## Adjustment of share of N replaced by As to obtain a prescribed lattice parameter a for GaN (zinc blende)

This section describes a search for the share of N replaced by As that brings the lattice parameter a of GaN (zinc blende) to 5.28 Å, with a tolerance of 0.06 Å. All runs use PBEsol in VASP 6.6.1. Calculations can be performed only at 0, 33.3, 66.7 and 100 %.

The first run is made at 0 % and gives 4.50 Å.

With the first run made at a limit of the range and its value too low, settings on only one side are left for consideration. 33.3 % is selected next. The result is 4.88 Å.

A straight line through the last two runs reaches the target at about 68 %. The nearest available setting, 66.7 %, is used next and gives 5.27 Å.

This is within the tolerance around the target of 5.28 Å, and the search is ended after three runs.